The aim was to find, among 10 crystals of two elements, a crystal whose band gap equals 2.92 eV to within 0.20 eV. Each candidate was calculated in turn using PBE+D3 in VASP 6.6.1. Prior to these calculations, all structures were relaxed with PBE.

Below, the candidates are listed together with their previously known mean atomic mass.

```
candidate	structure	mean atomic mass (u)
NaS2	I-42d	29
SnS2	Fd-3m	61
SiO2	P3_121	20
NaTl	Cmmm	114
Li2Se	antifluorite	31
SiC	P6_3mc	20
TeSe5	P1	87
SiO2	P4_12_12	20
Si3N4	P6_3/m	20
Ga2S3	Cc	47
```

Among crystals of two elements, earlier results show that a higher mean atomic mass generally goes with a smaller band gap. This trend guided the choice of candidates.

The initial candidate was Si3N4, whose band gap came out at 4.24 eV. To lower the value, a candidate with a higher mean atomic mass was selected. Li2Se, with 31 u, gave 2.98 eV. This crystal thus satisfies the target of 2.92 eV and concludes the search.